Calculations with rev-vdW-DF2 in CP2K are used to find, among 9 sheets that contain indium, one whose band gap is 2.016 eV within 0.050 eV. Candidates are taken one at a time.

Previous calculations give the mean nearest-neighbour distance for each of the candidates. These values are set out in the table that follows.

| candidate | form | mean nearest-neighbour distance (Å) |
|---|---|---|
| GaIn3Se4 | single layer | 2.611 |
| GaInSe2 | single layer | 2.536 |
| In2BiSbTe3Se3 | single layer | 2.810 |
| InSe | parallel, Se over In | 2.687 |
| InBrO | 2 layers | 2.346 |
| InGeSbSe4 | single layer | 2.743 |
| In2TeSe | 3 layers | 2.783 |
| InGeBiTe4 | single layer | 2.991 |
| GaInTeSe | single layer | 2.662 |

In earlier results for sheets that contain indium, a smaller band gap was mostly found where the mean nearest-neighbour distance was larger. This relation, limited to sheets that contain indium, is used to select candidates.

The search starts with GaInTeSe, which gives 0.404 eV. This is too low, so the next candidate has a smaller mean nearest-neighbour distance: InBrO, with 2.346 Å. It gives 1.990 eV. The search therefore ends here, after two runs, with this crystal as the answer.